**Selection of a crystal with a target change in volume per atom from silicon-doped crystals that contain selenium**

A change in volume per atom of −0.43 %, within 0.09 %, was sought among 8 silicon-doped crystals that contain selenium by calculating one candidate at a time with r2SCAN+D3(BJ) in VASP 6.6.1. The distance to the site's neighbours of each candidate, as known from earlier calculations, is listed in the following table.

```
candidate  crystal structure                      defect  mean distance to neighbours (Å)
In2TeSe               P6_3mc  Si-doped, cell of 32 atoms                            2.429
WSe2                P6_3/mmc  Si-doped, cell of 24 atoms                            2.485
Ga3InSe3S               P3m1  Si-doped, cell of 32 atoms                            2.312
InSe                P6_3/mmc  Si-doped, cell of 32 atoms                            2.426
Bi4As2Se3              P-3m1  Si-doped, cell of 36 atoms                            2.914
PtSe2              CdI2 type  Si-doped, cell of 27 atoms                            2.448
Sb2TeSe2                R-3m  Si-doped, cell of 35 atoms                            2.826
GaSe                   P-6m2  Si-doped, cell of 32 atoms                            2.367
```

For silicon-doped crystals that contain selenium, earlier results indicate that the change in volume per atom is mostly smaller where the distance to the site's neighbours is larger. This was taken into account when the candidates were chosen.

A value of −4.82 % was obtained for the first candidate, Si-doped PtSe2. This result is too low, so a candidate with a smaller distance to the site's neighbours was taken next: Si-doped Ga3InSe3S, with a distance to the site's neighbours of 2.312 Å. It gave −0.02 %. Drawing a straight line through the last two results gives a distance to the site's neighbours of about 2.324 Å. Calculation of Si-doped GaSe, the nearest remaining candidate at 2.367 Å, yielded −0.42 %. With this, the sought crystal was found after three runs in total.